## Finding the biaxial strain in the (10-10) plane that gives SiGe (P3m1) the wanted mean nearest-neighbour distance

Our goal here: a mean nearest-neighbour distance of 2.3837 Å for SiGe (P3m1), within 0.0020 Å, by choosing the right biaxial strain in the (10-10) plane. All runs are done with PBEsol in the unnamed code. Runs can only be done at the following settings: -1, 0, +1 and +2 %.

The first run, at −1 %, gives 2.3702 Å.

We know that stretching a crystal usually moves its atoms apart. With the current value too low, that points towards 0 %, and the run there gives 2.3848 Å. This is within the tolerance of the target, so the search stops here.